## Finding the biaxial strain in the (11-20) plane that gives GaInO3 (R32) its target mean nearest-neighbour distance

This memo tracks a search: for GaInO3 (R32), what biaxial strain in the (11-20) plane brings the mean nearest-neighbour distance to 2.017 Å within 0.001 Å? Each run uses PET-OMAD-S in UPET 0.3.1. We can run the calculations at -1.5, -1, -0.5 and 0 % and at no other settings.

Our first run is at −0.5 %. It comes out at 2.024 Å. So far the result is too high. We know that stretching a crystal usually moves its atoms apart, so that points to −1.5 % as the next setting. It gives 2.012 Å.

A linear estimate from the last two points puts the target near −1.08 %, so we run the closest setting, −1 %, and get 2.018 Å. Close enough to the target of 2.017 Å, so we are done after three runs.